Which share of Zn replaced by Cd gives MgZn4O5 (Cm) the formation energy we want?

Using PBEsol in VASP, I look for the share of Zn replaced by Cd at which the formation energy of MgZn4O5 (Cm) equals -1.43 eV/atom, within 0.02 eV/atom. For this exercise, runs are possible at 0, 25, 50, 75 and 100 % only.

My first run, at 50 %, gives -1.53 eV/atom.

Too low, but from one point I do not know which way to move. A second run at 0 % gives -1.73 eV/atom.

By a straight line through the two most recent points, the target lies at about 75 %. At 75 %, the closest setting I can use, I get -1.43 eV/atom.

With -1.43 eV/atom at 75 %, I have reached -1.43 eV/atom within the tolerance, after three runs.